We want the strain along [001] under uniaxial stress at which the minimum optical phonon frequency of ZrNF (half-Heusler) comes to 261.36 cm⁻¹, give or take 0.60 cm⁻¹, and we are finding it with PBEsol in VASP. For now, the set of settings we can run is limited to -1, -0.5, 0, +0.5 and +1 %.

The first run, at 0 %, gives 258.72 cm⁻¹. That is too low, and one run doesn't tell us which way to go, so we tried -0.5 % next. It gives 261.32 cm⁻¹. This is close enough to the target of 261.36 cm⁻¹, and we stop after two runs.